## Tuning the density of Sc4S3O3 (R32) by share of S replaced by Se

Using VASP with PBE, runs at several values of the share of S replaced by Se are made until the density of Sc4S3O3 (R32) is within 0.050 g/cm³ of 4.046 g/cm³. Runs are available only at the following settings: 0, 33.3, 66.7 and 100 %.

At 0 %, the starting point, the result is 3.329 g/cm³.

Since the first value, taken at one end of the available settings, was too low, the remaining candidates all lie on a single side. Next comes 66.7 %, and it gives 4.072 g/cm³. That falls within the tolerance, which completes the search in two runs.